This section describes a search among 10 films that contain arsenic for an electron affinity of 3.5 eV (tolerance 0.1 eV). Candidates were calculated sequentially with WC in GPAW 26.7.0. All calculations used structures that had been relaxed beforehand with r2SCAN. The following table lists, for each candidate, the band gap established in earlier calculations.

| candidate | crystal structure | film | band gap (eV) |
|---|---|---|---|
| AlInAsP(100) | Pmn2_1 | 10.2 Å | 1.08 |
| B3SbAs2(11-20) | P3m1 | 3.5 Å | 1.16 |
| GaAs(110) | zinc blende | 10.1 Å | 0.73 |
| CaBe2As2(11-20) | P-3m1 | 3.9 Å | 2.16 |
| Tl3AsSe2S(010) | Cm | 14.4 Å | 1.01 |
| GaIn2SbAs2(010) | Imm2 | 6.4 Å | 0.24 |
| Ga5As2P3(100) | C2 | 17.5 Å | 1.05 |
| BeSiAs2(110) | I-42d | 15.1 Å | 0.38 |
| Ga3AsN2(110) | Cmc2_1 | 10.3 Å | 1.19 |
| CdPbAsP(010) | Cc | 12.9 Å | 0.27 |

For films that contain arsenic, earlier calculations indicate that the electron affinity is mostly smaller where the band gap is larger. This relation informed the order in which candidates were examined.

Starting with GaIn2SbAs2(010), the calculated electron affinity is 4.3 eV. This is too high, so a crystal with a larger band gap was chosen next: Tl3AsSe2S(010), with a band gap of 1.01 eV. It gives 3.5 eV. This crystal is therefore the one sought, and the search ends here.